**Searching crystals of space group P6_3mc that contain carbon for a wanted minimum optical phonon frequency**

Using PET-OMat-S+D3(BJ) in UPET 0.3.1, we calculate the minimum optical phonon frequency of 10 crystals of space group P6_3mc that contain carbon one by one until we find a minimum optical phonon frequency of 49.9 cm⁻¹ within 2.0 cm⁻¹.

Previous calculations have already given the mean nearest-neighbour distance of all candidates, summarised below.

<table>
<tr><th>candidate</th><th>mean nearest-neighbour distance (Å)</th></tr>
<tr><td>SiPbC2</td><td>1.97</td></tr>
<tr><td>NbInC2</td><td>2.06</td></tr>
<tr><td>VGaC2</td><td>1.91</td></tr>
<tr><td>TaGaC2</td><td>2.03</td></tr>
<tr><td>SiSnC2</td><td>1.95</td></tr>
<tr><td>TiGeC2</td><td>2.00</td></tr>
<tr><td>NbGaC2</td><td>2.03</td></tr>
<tr><td>VInC2</td><td>1.95</td></tr>
<tr><td>GeSiC2</td><td>1.90</td></tr>
<tr><td>TaInC2</td><td>2.06</td></tr>
</table>

In earlier work on crystals of space group P6_3mc that contain carbon, crystals with a larger mean nearest-neighbour distance mostly had a lower minimum optical phonon frequency. We rely on this trend, within crystals of space group P6_3mc that contain carbon, to pick the next candidate. Our first candidate, SiSnC2, gives 85.5 cm⁻¹. That is too high, so the next candidate has a larger mean nearest-neighbour distance: TaGaC2, with 2.03 Å. It gives 49.6 cm⁻¹. This is the crystal that meets the target of 49.9 cm⁻¹, so the search is complete.